## Searching crystals of three elements for a crystal with the wanted mean nearest-neighbour distance

You want to know which of 11 crystals of three elements comes to a mean nearest-neighbour distance of 2.054 Å, give or take 0.030 Å. I work through them one at a time with PBEsol in VASP 6.6.1.

For each candidate, the mean atomic mass is already known. The table gives it.

| candidate | structure | mean atomic mass (u) |
|---|---|---|
| CrWN2 | P-62m | 66 |
| AlIn4Sb5 | R3m | 110 |
| Cd6TeS5 | P31m | 80 |
| TiVO3 | cubic perovskite | 29 |
| Ni2SiGe | Pmn2_1 | 55 |
| ScNiBi | half-Heusler | 104 |
| Ca3Mn2O7 | Cmc2_1 | 29 |
| Li2MgPb | Heusler | 61 |
| Au3SbS3 | R3c | 116 |
| HfSn3O8 | Immm | 55 |
| TaVO4 | I-4m2 | 49 |

For crystals of three elements, earlier results show the mean atomic mass and the mean nearest-neighbour distance mostly rising together. I use this to pick the next candidate.

The first candidate is AlIn4Sb5, with a mean nearest-neighbour distance of 2.773 Å. The value is too high. Next is TaVO4, with a lower mean atomic mass of 49 u, and it gives 1.975 Å. Too low, so I move to a higher mean atomic mass. HfSn3O8 has 55 u and comes out at 2.069 Å. That is within the tolerance, so this is the crystal the search was for.